Problem: at which pressure does the band gap of AlN (rock salt) reach 4.90 eV, within 0.02 eV? We answer this with calculations using PBEsol in the unnamed plane-wave code. Only the settings -2, -1, 0, 0.3, 0.7, 1.5, 3, 7.5 and 10 GPa are available for the calculations.

The first run is at −1 GPa. It gives 4.51 eV. That is too low. A single point does not show the trend. A run at −2 GPa gives 4.47 eV. We moved away from the target. The next setting, 0 GPa, lies on the other side. There we get 4.55 eV. We are closer, but still short of the target. We push on to 0.3 GPa and get 4.56 eV. A straight line through the last two runs reaches the target at about 10.50 GPa. The nearest available setting is 10 GPa. It gives 4.89 eV. This lies within the tolerance, so we are done.

Here are all the runs in a single table. The rows follow the sequence of the work.

```
pressure (GPa),band gap (eV)
-1,4.51
-2,4.47
0,4.55
0.3,4.56
10,4.89
```